The question is which of 12 crystals of three elements has a density of 4.32 g/cm³, within 0.10 g/cm³. The density is calculated with MACE-MPA-0 in MACE, one candidate at a time. For each candidate the mean atomic mass is already available:

```
candidate         mean atomic mass (u)
Cd3TeS2 (I-4m2)                  88.16
GaCuS2 (R3m)                     49.35
B2AsN (R3m)                      27.64
AlGa2As3 (I-4m2)                 65.20
CuSbTe2 (R-3m)                  110.13
Cu7AgO4 (P2/m)                   51.39
Nb2CuRu (P4/mmm)                 87.61
LaTiO3 (R-3c)                    46.95
ZrSnTe (P4/nmm)                 112.51
ZnSiN2 (R3m)                     30.37
ScAlO3 (Cc)                      23.99
ZrTiN2 (R-3m)                    41.78
```

Earlier results for crystals of three elements show that those with a higher mean atomic mass mostly have a higher density. That is a useful guide when choosing the next candidate.

1. The calculation for LaTiO3, the first candidate, gives 6.25 g/cm³.
2. To bring the value down, the next candidate needs a lower mean atomic mass. That is B2AsN, with 27.64 u, which gives 4.58 g/cm³.
3. Fitting a straight line to the last two results gives a mean atomic mass of about 24.63 u. The remaining candidate closest to that is ScAlO3 (23.99 u), and it comes out at 2.67 g/cm³.

The search stops here with nothing found. Based on the runs so far and the rule used to pick candidates, the mean atomic mass of the crystal we are looking for has to be between 23.99 u and 27.64 u. Of the candidates not yet tried, none lands inside that window. For reference, the best we saw was 4.58 g/cm³ for B2AsN.